# NaSrHfNbO6 (F-43m): finding the right biaxial strain in the (001) plane for a target mean nearest-neighbour distance

Goal for NaSrHfNbO6 (F-43m): find the biaxial strain in the (001) plane at which its mean nearest-neighbour distance reaches 2.175 Å, within 0.001 Å. We calculate this with PBEsol in VASP 6.6.1. The available settings are limited to 0, +1, +2 and +3 %, and the answer must be sought among these.

The first run, at 0 %, gives 2.156 Å. +2 % is the next setting to try, since the current value is too low and stretching a crystal usually moves its atoms apart. It comes out at 2.168 Å.

The linear estimate says about +3.2 %. We ran the nearest available setting, +3 %, and got 2.175 Å. That is within the tolerance, so the search stops here after three runs.

Below is the full list of runs described above, kept in run order.

```
strain (%)	mean nearest-neighbour distance (Å)
0	2.156
2	2.168
3	2.175
```